This section determines the biaxial strain in the (010) plane that gives Pd2TeSe3 (P2_1) a density of 7.843 g/cm³, within 0.010 g/cm³, from PBEsol calculations in VASP. The available settings are limited to -2.25, -1.5, -0.75 and 0 %.

Our starting point is 0 %, with a result of 7.820 g/cm³. So far the result is too low. From physics, stretching a crystal usually lowers its density. This points to -1.5 %, and the run gives 7.907 g/cm³. We narrow the range between -1.5 % and 0 % with a run at -0.75 %, which yields 7.870 g/cm³. The target of 7.843 g/cm³ falls between the results of the adjacent settings -0.75 % and 0 %. Both miss the tolerance, so the search finds no suitable setting. The best of the two is 0 %, which gives 7.820 g/cm³, and a straight line between the results meets the target at about -0.34 %.